### Selecting from films that contain hafnium by their electron affinities

Among 9 films that contain hafnium, we look for one whose electron affinity comes to 5.772 eV, allowing 0.200 eV. The electron affinity is obtained with PBE in CP2K 2026.2, candidate by candidate. The structures used here are those obtained from a preceding relaxation with PBEsol. As a starting point, the band gap of each candidate is taken from earlier calculations and shown in the table.

```
candidate	crystal structure	film	band gap (eV)
MgHf2O5(001)	Cmcm	10.4 Å	3.747
Y2HfGeO7(010)	Cm	9.3 Å	3.730
HfGeO4(100)	Cmmm	9.7 Å	0.632
HfNiSi(110)	half-Heusler	4.0 Å	0.203
HfSnS4(110)	Imma	10.2 Å	1.119
HfCdO3(11-20)	R3c	5.5 Å	2.129
Li2HfO3(010)	C2/c	13.4 Å	3.206
HfTiO4(100)	P-42_1m	9.4 Å	2.940
HfSnO4(010)	P2_1/m	3.4 Å	2.883
```

Within films that contain hafnium, earlier results show the electron affinity mostly falling as the band gap rises, so that a larger band gap points to a smaller electron affinity. This guides the selection. The first candidate is MgHf2O5(001), whose electron affinity comes out at 1.693 eV. This is too low, so a crystal with a smaller band gap comes next: HfGeO4(100), with 0.632 eV. It gives 7.195 eV. A linear estimate from the two latest results places the target near a band gap of 1.438 eV. Among the remaining candidates, HfSnS4(110) (1.119 eV) is closest, and its result is 5.196 eV. No further candidate remains whose band gap lies between 0.632 eV and 1.119 eV, the range in which the results so far and the rule of the search locate a crystal with 5.772 eV. The best approach to it was made by HfSnS4(110), at 5.196 eV, and the search is concluded.